Using PBEsol in VASP, runs at several settings of the biaxial strain in the (0001) plane are made until the mean nearest-neighbour distance of AlGa2In2P5 (R3m) lies within 0.001 Å of 2.398 Å. The available settings are limited to -3.6, -2.4, -1.2 and 0 %.

A first calculation at 0 % gives 2.403 Å.

So far the value is too high. The next setting, −2.4 %, is chosen on the side indicated by the fact that stretching a crystal usually moves its atoms apart, and it gives 2.388 Å.

The last two runs, joined by a straight line, point to about −0.8 %. At −1.2 %, the nearest available setting, the result is 2.396 Å.

The search ends without a match. Settings −1.2 % and 0 % are neighbours and bracket 2.398 Å, yet both results fall outside the tolerance. The nearest result is 2.396 Å, from −1.2 %, and a straight line between the two gives the target at roughly −0.9 %.